We look for a crystal with an effective electron mass of 0.40 mₑ, allowing 0.01 mₑ. There are 15 candidates, all crystals that contain cadmium. The calculations use PBEsol in VASP, one candidate at a time.

Each candidate has a known minimum direct gap from earlier calculations. See the table.

```
candidate	minimum direct gap (eV)
LiCdAgSiSe4 (I-4)	1.21
Mg5Cd2O7 (R-3m)	2.16
MgAlGa3CdSe8 (R3m)	0.64
NaAlCd2Te4 (I-42m)	1.15
Zn6CdO7 (Imm2)	0.34
Na6CdCl8 (Fm-3m)	4.13
MgGa4CdO8 (F-43m)	2.30
Ba2CdO3 (C2/c)	2.10
Zn3Cd3SeS5 (Cm)	1.24
Cd2SiH2O5 (Imm2)	2.36
MgZn3CdSe5 (R3m)	0.91
CdTe (P6_3mc)	0.66
Mg2BeCd2HgTe6 (Pm)	1.08
Cd5Se2S3 (Cm)	0.72
MgCdTe2 (P-4m2)	1.42
```

Earlier results for crystals that contain cadmium help here. In these, the effective electron mass is mostly larger when the minimum direct gap is larger. We begin with Zn3Cd3SeS5 and get 0.13 mₑ. That is too low. So a crystal with a larger minimum direct gap is next: Cd2SiH2O5, with 2.36 eV. It gives 0.39 mₑ. So this is the crystal we wanted. It meets 0.40 mₑ.